Among 12 single layers, one with an ionisation energy of 7.182 eV, within 0.100 eV, is sought. Candidates are calculated one at a time with r2SCAN+D3(BJ)-ATM in the unnamed code. The following values of band gap for the candidates come from earlier calculations.

```
candidate  band gap (eV)
InSe               2.030
Y2Te2Se            1.338
Sn2O3              2.418
CdMoTeO6           3.615
ZrS3               1.512
LuYCl6             5.635
NbBr2O             1.144
ZrHf2Se6           0.929
BiSbS3             1.081
V2Pd3S8            1.988
CaCdBr4            4.043
MoSeS              1.675
```

For single layers, earlier results show that the ionisation energy is mostly higher when the band gap is larger, so the next candidate is chosen with that in mind.

The search starts with LuYCl6, which gives 8.689 eV. Since the value is too high, CdMoTeO6 follows, with its smaller band gap of 3.615 eV. The result is 8.299 eV. That is too high, so a crystal with a smaller band gap comes next: V2Pd3S8, with 1.988 eV. It gives 7.152 eV. Its result matches the target of 7.182 eV within the tolerance, and the search stops after three runs.